## Finding the strain along [001] under uniaxial stress at which Si (diamond) reaches a target transverse strain

Calculations with EDIP in LAMMPS 22 Jul 2025 are used to determine the strain along [001] under uniaxial stress at which the transverse strain of Si (diamond) equals -0.819 %, within a tolerance of 0.080 %. Calculations can be carried out only at the following settings: -3, -1.5, +1.5 and +3 %.

Starting at -1.5 %, the value comes out as 0.423 %. It is known that a crystal that is stretched in one direction usually shrinks across it. With the present value too high, the search therefore continues with +1.5 %, and the result is -0.398 %. A straight line through the last two runs reaches the target at about +3.0 %. The nearest available setting is +3 %, which gives -0.787 %. This result lies within the tolerance of the target, and the search ends here.

The following table records each of the preceding runs, arranged in the order in which they were made.

\begin{tabular}{lr}
\hline
strain (\%) & transverse strain (\%) \\
\hline
-1.5 & 0.423 \\
1.5 & -0.398 \\
3 & -0.787 \\
\hline
\end{tabular}